**Finding the pressure that gives Zr3HfO8 (C2/m) a target mean nearest-neighbour distance**

We look for the pressure at which Zr3HfO8 (C2/m) has a mean nearest-neighbour distance of 2.154 Å, within 0.002 Å, using LDA calculations in GPAW. Calculations are available only at the following settings: 0, 4, 8 and 16 GPa.

The first run, at 0 GPa, gives 2.164 Å. So far the result is too high. It is known that pressure usually brings the atoms closer together. The search therefore continues with 8 GPa and obtains 2.145 Å.

From the last two runs, a linear estimate gives about 4.2 GPa. The closest available setting, 4 GPa, yields 2.154 Å. The search is complete, since the result now meets the target of 2.154 Å within the tolerance. It used three runs.

The table below lists every run described above, in the order in which it was made.

| pressure (GPa) | mean nearest-neighbour distance (Å) |
|---|---|
| 0 | 2.164 |
| 8 | 2.145 |
| 4 | 2.154 |